Using PET-OMAD-S in UPET 0.3.1, I searched for the biaxial strain in the (0001) plane at which CuSe (P6_3/mmc) has a mean nearest-neighbour distance of 2.302 Å, with a tolerance of 0.004 Å. It should be said that runs could only be carried out at -2.4, -1.2, 0, +1.2 and +2.4 %, and no intermediate settings were considered.

The first run, at 0 %, gives 2.343 Å.

It is known that stretching a crystal usually moves its atoms apart. As the result up to this point was too high, this pointed towards −2.4 %, which gave 2.301 Å.

This lies close enough to the target of 2.302 Å, and the search was therefore stopped after two runs.

Interpolation between the runs places exactly 2.302 Å at about −2.34 %.